# Searching among crystals that contain indium for a chosen bulk modulus

Among 12 crystals that contain indium, I looked for one with a bulk modulus of 130.84 GPa within 4.00 GPa, calculating the bulk modulus with PET-OMAD-S in UPET 0.3.1 for one candidate at a time.

Earlier calculations provide the volume per atom for each of the candidates. These values are collected in the table below.

| candidate | volume per atom (Å³) |
|---|---|
| In2Au (antifluorite) | 23.3 |
| In3SbAs2 (Imm2) | 30.2 |
| In3Pd2 (P-3m1) | 19.6 |
| Sc2AlIn2N5 (R3m) | 11.1 |
| LiIn2AgS4 (I-4) | 23.1 |
| GaInBP3 (P3m1) | 18.7 |
| In4As3P (Pmm2) | 27.5 |
| ScInPd2 (Heusler) | 17.0 |
| InAg9AuSn (P4mm) | 17.5 |
| AlIn5N6 (P3m1) | 14.7 |
| GaIn2SbAs2 (P3m1) | 28.4 |
| Al2In6AsP7 (P3m1) | 24.4 |

The choice of candidates was guided by earlier results for crystals that contain indium, in which a larger volume per atom was mostly accompanied by a lower bulk modulus. My first calculation was for In3SbAs2, giving 48.12 GPa. With the result too low, I selected GaInBP3, which has a smaller volume per atom of 18.7 Å³. It yielded 85.24 GPa. This is too low, so I turned to a crystal with a smaller volume per atom: Sc2AlIn2N5, whose volume per atom is 11.1 Å³. It gave 191.97 GPa. A straight line through the last two results puts the target at a volume per atom of about 15.5 Å³. Of the remaining candidates, AlIn5N6 comes closest, at 14.7 Å³, and it gave 140.60 GPa. A linear estimate from the last two results places the target near a volume per atom of 15.4 Å³. The nearest remaining candidate is ScInPd2, with 17.0 Å³, which gave 125.39 GPa. The search did not yield a crystal with the target value of 130.84 GPa. From the trend in my results and the rule I followed, the volume per atom of such a crystal should lie between 14.7 Å³ and 17.0 Å³, but no candidate that I have not yet computed falls there. The closest was ScInPd2, with 125.39 GPa.